# Selection of films that contain hafnium by minimum direct gap

The objective is to find, among 8 films that contain hafnium, a crystal whose minimum direct gap is 3.45 eV within 0.10 eV. Each candidate is calculated separately with PBEsol in the unnamed code. Earlier calculations provide the mean nearest-neighbour distance for each candidate. These values are given in the following table.

```
candidate         crystal structure                     film  mean nearest-neighbour distance (Å)
Sr2ZrHfO6(100)                 I4/m                   11.5 Å                                2.114
HfTiSe4(010)                     Pc                   19.4 Å                                2.562
HfTiO4(010)                      Pc                    4.9 Å                                1.899
HfPtSn2Te8(110)                   –  11 Å, Hf at the surface                                2.746
ScHfTaO6(100)                P4_2nm                    9.6 Å                                1.950
Na2HfZnO4(010)                 C2/m                    4.7 Å                                2.038
SrHfO3(001)                    Pnma                    8.6 Å                                2.101
ThHfAg2P2O2(100)                  –   8 Å, Hf at the surface                                2.320
```

For films that contain hafnium, earlier results indicate that the minimum direct gap is mostly smaller where the mean nearest-neighbour distance is larger. This trend is used to select the next candidate. For ThHfAg2P2O2(100), the first candidate, the calculated minimum direct gap is 0.35 eV. To raise the result, the next crystal has a smaller mean nearest-neighbour distance: HfTiO4(010), at 1.899 Å. Its calculation gives 3.42 eV. The crystal sought has thus been found after two runs.